The question here is which of 11 films that contain silver has a surface energy of 0.79 J/m², to within 0.03 J/m². I calculated the surface energy of the candidates one after another with MACE-MPA-0+D3(BJ), using MACE. Earlier calculations provide the mean nearest-neighbour distance for each of the candidates. These values are collected in the table below.

| candidate | crystal structure | film | mean nearest-neighbour distance (Å) |
|---|---|---|---|
| AgCl(001) | rock salt | 13.6 Å | 2.749 |
| NaSc2AgO4(010) | C2/m | 8.0 Å | 2.075 |
| AgP2(001) | P2_1/c | 14.2 Å | 2.264 |
| NaAgO(110) | I4/mmm | 6.6 Å | 2.161 |
| Ag2O(111) | Pn-3m | 10.9 Å | 2.078 |
| RbHfAgTe3(010) | P2_1/m | 12.5 Å | 2.891 |
| AgBiS2(11-20) | R-3m | 6.0 Å | 2.659 |
| LaAgO2(11-20) | P6_3/mmc | 9.6 Å | 2.130 |
| RhAgO2(10-10) | P6_3/mmc | 5.3 Å | 2.023 |
| InCdAgSe3(010) | Cm | 6.4 Å | 2.575 |
| InAgS2(110) | I-42d | 8.2 Å | 2.459 |

Among films that contain silver, a larger mean nearest-neighbour distance has in earlier calculations mostly gone together with a lower surface energy, and I relied on this to choose the next candidate.

I started the search with RbHfAgTe3(010), whose surface energy came out as 0.52 J/m². The result lies below the target, which calls for a smaller mean nearest-neighbour distance. I took AgBiS2(11-20), at 2.659 Å, and its calculation gave 0.80 J/m². The crystal thus meets the criterion, and the search was complete after two runs.